This search concerns CdSiP2 (I-42d): which share of Si replaced by B gives a lattice parameter a of 5.682 Å, within 0.003 Å? Each run is an r2SCAN calculation in the unnamed code. The settings available for the runs are 0, 6.25, 10 and 25 %, and no others.

At 10 %, the first result is 5.672 Å. Since the value is too low and one run cannot tell the direction, we also run at 25 %. The result is 5.637 Å.

A linear estimate based on the last two runs gives 5.7 %. Next is 6.25 %, the closest available setting, with a result of 5.681 Å. This is close enough to 5.682 Å: 5.681 Å at 6.25 %, found in three runs.